Among 8 crystals that contain calcium, the one with a minimum direct gap of 3.022 eV, within 0.030 eV, is sought. The minimum direct gap is calculated for one candidate at a time, with HLE17 in VASP 6.6.1. The crystal structures were relaxed beforehand with r2SCAN. This is a different method.

The table below gives the known mean atomic mass of every candidate.

```
candidate  structure  mean atomic mass (u)
Ca6GeO8        Fm-3m                  29.4
Sr2CaSe3       P-3m1                  75.4
Ca2MgTe3       P-3m1                  81.2
Ca2MgSe3       P-3m1                  56.9
Sr2CaS3        P-3m1                  51.9
Sr2CaTe3       P-3m1                  99.7
Ca2MgS3        P-3m1                  33.4
CaCN2       P6_3/mmc                  20.0
```

The choice is guided by earlier results for crystals that contain calcium. In these, a higher mean atomic mass mostly went with a smaller minimum direct gap.

The first choice is Ca2MgS3, with a result of 4.056 eV.

The result is too high. A higher mean atomic mass is therefore sought. Ca2MgTe3 is chosen (81.2 u), and it gives 3.015 eV.

This is the crystal that was looked for, and the search ends.